Which of 12 crystals that contain gallium has a volume per atom of 15.7 Å³, within 0.5 Å³? The volume per atom was calculated for one candidate at a time with PBEsol in VASP 6.6.1.

Each candidate is listed below together with its known mean atomic mass.

| candidate | mean atomic mass (u) |
|---|---|
| Sr2NbGaN4 (P4mm) | 49 |
| Al2GaBP3N (Amm2) | 30 |
| Ga2InAsN2 (Imm2) | 60 |
| GaBSb2 (P3m1) | 81 |
| GaIn3As4 (R3m) | 89 |
| Sc2Zn2AlGaO8 (Pm) | 32 |
| Ga5C3N (P6_3mc) | 44 |
| GaN (R3m) | 42 |
| CsGaO2 (Fd-3m) | 59 |
| Ga6AsP3N2 (P1) | 51 |
| Li2GaBC2 (P-6m2) | 20 |
| Ga3Os (P4_2/mnm) | 100 |

Within crystals that contain gallium, the mean atomic mass and the volume per atom have mostly risen together in earlier results, those with a higher mean atomic mass having a larger volume per atom. The next candidate is chosen accordingly.

The value obtained for GaN, the starting candidate, is 11.4 Å³.

The next candidate is Ga2InAsN2, selected for its higher mean atomic mass of 60 u, since the previous value was too low. Its result is 15.9 Å³.

This crystal meets the target within the tolerance and is the one sought.